Calculations with PET-MAD-S 1.6, performed in UPET, are used to determine the biaxial strain in the (0001) plane at which CuPt (R-3m) attains a mean nearest-neighbour distance of 2.6307 Å, within 0.0009 Å. Calculations can be carried out only at the following settings: -1, 0, +1 and +2 %.

The initial run is made at 0 % and gives 2.6368 Å.

The value lies above the target. To establish the direction, a second run is made at +2 %, with the result 2.6262 Å.

The straight line through the two most recent points crosses the target at about +1.2 %. A run at +1 %, the nearest available setting, gives 2.6313 Å.

This result lies within the tolerance, and the search ended.